SiCO4 (Cmmm): solving for the pressure that yields a given minimum direct gap

This search looks for the pressure that brings the minimum direct gap of SiCO4 (Cmmm) to 3.987 eV within 0.020 eV, using VASP with G0W0@PBE. Before these calculations, the crystal structures had been relaxed with PBE+D3(BJ). Calculations are possible at 0, 2, 4 and 8 GPa, and at no other settings.

At 8 GPa, the first calculation comes out at 3.716 eV.

With the first run at the end of the range already too low, every remaining candidate lies on one side. The workflow picks 2 GPa and obtains 3.998 eV.

This meets the target within the tolerance. The search took two runs in total.